At which thickness of a film with (0001) faces does the electron affinity of Y2O3 (R-3c) reach 1.319 eV, within 0.010 eV? PBEsol calculations in VASP answer this. The structures come from a prior relaxation with PBE. The set of possible settings consists of 7.6, 10.1, 12.7 and 15.2 Å and nothing in between.

We start at 15.2 Å and obtain 1.110 eV. We start at the end of the available settings, and the value comes out too low. The remaining settings all lie on one side, so we take 10.1 Å next and find 1.152 eV. The value approaches the target without reaching it, so we run at 7.6 Å. The result is 1.318 eV. That is close enough to the target 1.319 eV, and the search ends. It takes three runs in total.